Lattice parameter a of Ni2Pt (P-3m1) as a function of share of Ni replaced by Al

Target: a lattice parameter a of 2.665 Å for Ni2Pt (P-3m1), within 0.002 Å. Setting: share of Ni replaced by Al. Method: MACE-MPA-0 in MACE 0.3.16. Runs can be done only at 0, 5.56, 12.5 and 25 %, and at no other settings.

The search opens with a run at 5.56 %. The result is 2.671 Å. That is above the target, and a single run does not show which way to move, so a second run is made at 12.5 %. It gives 2.676 Å.

Since the last step made things worse, we switch to 0 %, on the opposite side. The result is 2.665 Å. Close enough to 2.665 Å, so no further runs are needed.